This entry looks for the biaxial strain in the (001) plane at which FeCoCuPd (Pmmm) has an in-plane stress of 3.44 GPa, within 0.90 GPa. The runs use PBEsol in VASP. No setting other than -3, -1.5, +1.5 and +3 % is open for a run.

The first run, at +3 %, gives 6.96 GPa. So far the result is too high. Since more stretching needs more tensile stress, the search moves to +1.5 %. The value there is 3.81 GPa. The result meets the target within the tolerance. No further runs are needed.